For CdO (CsCl type), the question is which pressure gives a density of states near the Fermi level of 0.313 states/eV per atom, within 0.004 states/eV per atom. Calculations with PBEsol, run in Elk 10.4.9, are used to answer it. All structures were first relaxed with r2SCAN. Only then were the listed properties calculated, with a different method. Calculations are available only at the following settings: 0, 3, 6 and 12 GPa.

A first calculation at 6 GPa yields 0.267 states/eV per atom.

The value is below the target. One run alone does not show the direction, so we try 12 GPa next and obtain 0.233 states/eV per atom.

A straight line through the last two runs reaches the target at about −2.1 GPa. The nearest available setting is 0 GPa, which gives 0.314 states/eV per atom.

This is close enough to 0.313 states/eV per atom to stop, after three runs in total.